## Mean nearest-neighbour distance across crystals that contain cobalt: locating a match

Which of 16 crystals that contain cobalt has a mean nearest-neighbour distance of 2.5304 Å, within 0.0040 Å? Candidates are calculated one by one with MEAM in LAMMPS 22 Jul 2025. Already at hand is the mean atomic mass of every candidate:

| candidate | mean atomic mass (u) |
|---|---|
| Co3Pd2 (I4/mmm) | 77.9 |
| Fe3Co2Ni7 (P2/m) | 58.0 |
| MnFeCo3Ni3 (R-3m) | 58.0 |
| MnCo3 (C2/m) | 57.9 |
| Co4Cu3 (P3m1) | 60.9 |
| FeCo (CsCl type) | 57.4 |
| Co6Pd (C2/m) | 65.7 |
| FeCo (C2/m) | 57.4 |
| Al4Co3 (Cm) | 40.7 |
| Fe6Co5Ni (Pmmm) | 57.4 |
| Co3Pd (Pmmm) | 70.8 |
| Co5Pd3 (Pm) | 76.7 |
| Mn2CoNi5 (Pmmm) | 57.8 |
| MnCo2Ni (P4mm) | 57.9 |
| MnCo4Ni3 (P-4m2) | 58.3 |
| Co7Cu (P4/mmm) | 59.5 |

For crystals that contain cobalt, a higher mean atomic mass has mostly come with a larger mean nearest-neighbour distance in earlier results, and the choice uses this.

1. First up: MnFeCo3Ni3. Result: 2.5087 Å.
2. Below target, so Co4Cu3 is chosen for its higher mean atomic mass of 60.9 u. It yields 2.5015 Å.
3. The rule of thumb fails for Co4Cu3, whose result drifted from the target. More than mean atomic mass is at work. To bring the value up, the next candidate has a higher mean atomic mass: Co6Pd (65.7 u). It returns 2.4927 Å.
4. Mean atomic mass pointed one way, but the result for Co6Pd went the other. The rule of thumb has limits. To bring the value up, the next candidate has a higher mean atomic mass: Co3Pd2 (77.9 u). It returns 2.5707 Å.
5. Joining the last two results by a straight line points to a mean atomic mass of roughly 71.6 u. Co3Pd lies nearest with 70.8 u and yields 2.5182 Å.
6. A straight line through the last two results puts the target at a mean atomic mass of about 72.4 u. Closest among those left is Co5Pd3 (76.7 u), which gives 2.5307 Å.

The search ends here, after six runs. This crystal is the one sought.